The question was which of 11 crystals that contain phosphorus had a minimum direct gap of 2.1 eV, within 0.1 eV. We calculated the minimum direct gap one candidate at a time, with HSE06 in VASP. The geometries came from an earlier relaxation with r2SCAN. The mean atomic mass was already known for every candidate. It is listed below.

```
candidate	structure	mean atomic mass (u)
ZnIn4P4S	R3m	68.06
In2CdGeP4	I-42m	67.32
Mg2GeSnP4	I-4	45.48
RuP3	P-1	48.50
CdP2	P2_1/c	58.12
HfP2S6	Fdd2	48.09
AlBPN	Pmc2_1	20.69
CsP2H5O8	P-1	20.49
BaSrHgP2	Cmc2_1	97.50
Ga4BiP3	P-43m	72.60
Al3InP4	Amm2	39.96
```

Among crystals that contain phosphorus, a higher mean atomic mass had mostly gone with a smaller minimum direct gap in earlier results. We used this to choose.

1. In2CdGeP4 was calculated first. The minimum direct gap was 1.5 eV.
2. Too low. The next candidate needed a lower mean atomic mass. CdP2 had 58.12 u and gave 1.2 eV.
3. Against the rule of thumb, CdP2 took us further from the target. Clearly mean atomic mass was not the only factor. The search continued. Since the value is too low, we move to a lower mean atomic mass. The candidate is HfP2S6 (48.09 u), which gives 3.4 eV.
4. We drew a straight line through the last two results. It reached the target at a mean atomic mass of about 54.02 u. The closest remaining candidate was RuP3 (48.50 u). It gave 2.1 eV.

That result lay within the tolerance. This was the crystal looked for, found after four runs.